Our aim was to tune the pressure until the change in volume per atom of MgO (P6_3/mmc) came within 0.30 % of -2.86 %. All runs were done in LAMMPS with rigid-ion Morse. The runs were limited to 4, 8, 12 and 16 GPa, so no other settings were available to us.

The first run, at 12 GPa, gives -7.18 %. Since this is too low and we do not yet know which way the value changes, we also ran 8 GPa, which gives -5.11 %. From a straight line through the last two runs we expect the target at about 3.7 GPa. The nearest setting is 4 GPa, giving -2.75 %. That lies within the tolerance of the target, so no more runs are needed.

The table below lists all the runs described above, in the order in which they were made.

| pressure (GPa) | change in volume (%) |
|---|---|
| 12 | -7.18 |
| 8 | -5.11 |
| 4 | -2.75 |